**Protocol: finding a chosen volume per atom within a set of crystals of two elements**

Target: a volume per atom of 22.62 Å³, within 2.00 Å³, among 14 crystals of two elements. Method: HSE06 in the unnamed code, one candidate per run.

The table gives the known mean atomic mass of all candidates.

```
candidate           mean atomic mass (u)
MgS (rock salt)                       28
InAs (zinc blende)                    95
ZrB2 (P6/mmm)                         38
CdS (zinc blende)                     72
MgH2 (fluorite)                        9
SnS (zinc blende)                     75
CsI (rock salt)                      130
AlIn (P6/mmm)                         71
BN (P6_3/mmc)                         12
CsCl (zinc blende)                    84
MgH2 (rutile)                          9
PbTe (NiAs type)                     167
SnSe2 (CdI2 type)                     92
GeSe2 (I-42d)                         77
```

The choice of candidates is guided by a trend seen in earlier results for crystals of two elements: where the mean atomic mass is higher, the volume per atom is mostly larger as well.

1. We start with PbTe. Its volume per atom comes out as 35.43 Å³.
2. The value is too high, so the search turns to a lower mean atomic mass: CsI, at 130 u, gives 59.01 Å³.
3. CsI takes the value further from the target, not closer, which shows that the mean atomic mass is only part of the picture. The search carries on. Because the last result exceeds the target, MgS is taken next for its lower mean atomic mass of 28 u. Its result is 17.61 Å³.
4. A linear estimate from the last two results places the target near a mean atomic mass of 40 u. The closest remaining candidate is ZrB2, with 38 u, which yields 10.16 Å³.
5. The rule of thumb fails for ZrB2, whose result moved away from the target. The mean atomic mass is not all that counts, and further candidates are tried. Because the last result falls short of the target, CdS is taken next for its higher mean atomic mass of 72 u. Its result is 25.50 Å³.
6. The straight line through the two latest results reaches the target at a mean atomic mass near 66 u, so AlIn, at 71 u the nearest remaining choice, is calculated next. It gives 22.63 Å³.

With this the search is complete. This crystal meets the target of 22.62 Å³ within the tolerance.